I wanted to find the thickness of a film with (11-20) faces at which HgSe (wurtzite) has a band gap of 0.77 eV, give or take 0.04 eV, and used PBEsol in VASP to get there. I can only run the calculations at 4.3, 6.5, 8.7 and 10.9 Å, so the answer has to come from one of those settings.

First I tried 6.5 Å. That gives 1.05 eV. That is too high, and one run doesn't tell me which way to go, so I made a second run at 10.9 Å. It gives 0.51 eV. Since 6.5 Å and 10.9 Å bracket the target, the next run was at 8.7 Å, between the two. That gives 0.75 eV. That meets the target within the tolerance, after three runs.